Determination of the biaxial strain in the (001) plane at which MgZnO2 (I-42d) attains a target minimum direct gap

The biaxial strain in the (001) plane at which the minimum direct gap of MgZnO2 (I-42d) reaches 5.043 eV, within 0.006 eV, was sought by calculations at the evGW@r2SCAN level with VASP 6.6.1. All structures had been relaxed previously, using PBEsol. Calculations can be performed only at the following settings: -0.75, 0, +0.75 and +1.5 %.

A first calculation was made at 0 %, yielding 5.097 eV. The first value lies above the target. To establish which way to proceed, a second run was carried out at +1.5 %. The result was 5.001 eV. A straight line through the last two runs reaches the target at about +0.84 %. The nearest available setting, +0.75 %, was used next and gave 5.044 eV. The target of 5.043 eV is thus met within the tolerance, and the search is ended after three runs.